Among 8 films that contain chromium, we look for one with a maximum atomic spin moment of 1.91 μB, to within 0.07 μB. Candidates are calculated one after another with PBE in VASP 6.6.1.

From earlier calculations, the mean nearest-neighbour distance of every candidate is known. The values are:

<table>
<tr><th>candidate</th><th>crystal structure</th><th>film</th><th>mean nearest-neighbour distance (Å)</th></tr>
<tr><td>NbCr3C4(100)</td><td>C2/m</td><td>4.8 Å</td><td>1.8913</td></tr>
<tr><td>CrMo2Sn6(0001)</td><td>–</td><td>7 Å, Mo at the surface</td><td>2.8255</td></tr>
<tr><td>TaCrO4(100)</td><td>Cmmm</td><td>13.0 Å</td><td>1.9247</td></tr>
<tr><td>CrSe(10-10)</td><td>NiAs type</td><td>9.8 Å</td><td>2.6303</td></tr>
<tr><td>CrP(001)</td><td>Pnma</td><td>5.9 Å</td><td>2.2926</td></tr>
<tr><td>CrFeNiO3(001)</td><td>–</td><td>13 Å, Cr at the surface</td><td>2.0526</td></tr>
<tr><td>CrSn2(0001)</td><td>–</td><td>7 Å, Cr at the surface</td><td>2.8575</td></tr>
<tr><td>CrSb2(010)</td><td>Pnnm</td><td>10.3 Å</td><td>2.7360</td></tr>
</table>

In earlier results for films that contain chromium, the mean nearest-neighbour distance and the maximum atomic spin moment mostly rise together: a larger mean nearest-neighbour distance, a larger maximum atomic spin moment. This trend guides the search among the candidates. For CrFeNiO3(001), the first candidate, the calculated maximum atomic spin moment is 3.46 μB. Since the value exceeds the target, we move to a smaller mean nearest-neighbour distance and take NbCr3C4(100), whose mean nearest-neighbour distance is 1.8913 Å. The result is 1.34 μB. Fitting a straight line to the last two results gives a mean nearest-neighbour distance of roughly 1.9347 Å. Of those left, TaCrO4(100) (1.9247 Å) is nearest, and its value is 2.84 μB. After three runs, the search stops here. The rule and the results so far place the mean nearest-neighbour distance of the wanted crystal between 1.8913 Å and 1.9247 Å. No untried candidate has a mean nearest-neighbour distance in that range. The closest value came from NbCr3C4(100), with 1.34 μB.